Which of 10 vanadium-doped crystals has a maximum gap near the Fermi level of 3.5 eV, within 0.1 eV? I calculated the maximum gap near the Fermi level with PBEsol in VASP, one candidate at a time. The following table shows, for every candidate, the distance to the site's neighbours known from earlier calculations.

```json
[
  {"candidate": "ZrHf3O8", "crystal structure": "I-42m", "defect": "V-doped, cell of 24 atoms", "mean distance to neighbours (Å)": 1.8413},
  {"candidate": "MoN2", "crystal structure": "P6_3/mmc", "defect": "V-doped, cell of 24 atoms", "mean distance to neighbours (Å)": 2.0351},
  {"candidate": "ZnCd2Te3", "crystal structure": "I-4m2", "defect": "V-doped, cell of 30 atoms", "mean distance to neighbours (Å)": 2.6847},
  {"candidate": "Rb2MoO4", "crystal structure": "C2/m", "defect": "V-doped, cell of 28 atoms", "mean distance to neighbours (Å)": 1.7162},
  {"candidate": "SrSnO3", "crystal structure": "R-3", "defect": "V-doped, cell of 30 atoms", "mean distance to neighbours (Å)": 1.9733},
  {"candidate": "WPbO4", "crystal structure": "P2_13", "defect": "V-doped, cell of 24 atoms", "mean distance to neighbours (Å)": 1.7229},
  {"candidate": "Zr3SiO8", "crystal structure": "P-43m", "defect": "V-doped, cell of 48 atoms", "mean distance to neighbours (Å)": 1.8256},
  {"candidate": "Si3N4", "crystal structure": "P6_3/m", "defect": "V-doped, cell of 28 atoms", "mean distance to neighbours (Å)": 1.8445},
  {"candidate": "Si2GeO6", "crystal structure": "C2", "defect": "V-doped, cell of 36 atoms", "mean distance to neighbours (Å)": 1.7761},
  {"candidate": "BaTiB2O6", "crystal structure": "R-3", "defect": "V-doped, cell of 40 atoms", "mean distance to neighbours (Å)": 1.9187}
]
```

I relied on a trend seen in earlier results for vanadium-doped crystals: where the distance to the site's neighbours is larger, the maximum gap near the Fermi level mostly falls.

My first calculation was for V-doped ZnCd2Te3. The result is 0.4 eV. The result lies below the target, so the next candidate was V-doped BaTiB2O6, with a smaller distance to the site's neighbours of 1.9187 Å. Its result is 1.6 eV. Too low, so I looked for a smaller distance to the site's neighbours and took V-doped Rb2MoO4 (1.7162 Å). The result is 3.9 eV. The linear estimate from the last two results is a distance to the site's neighbours of about 1.7514 Å. Among the remaining crystals, V-doped Si2GeO6 with 1.7761 Å is nearest, and its result is 3.3 eV. A straight line through the last two results puts the target at a distance to the site's neighbours of about 1.7561 Å. Of the remaining candidates, V-doped WPbO4 comes nearest, at 1.7229 Å. It gives 3.5 eV. This crystal meets the target of 3.5 eV, and I ended the search here.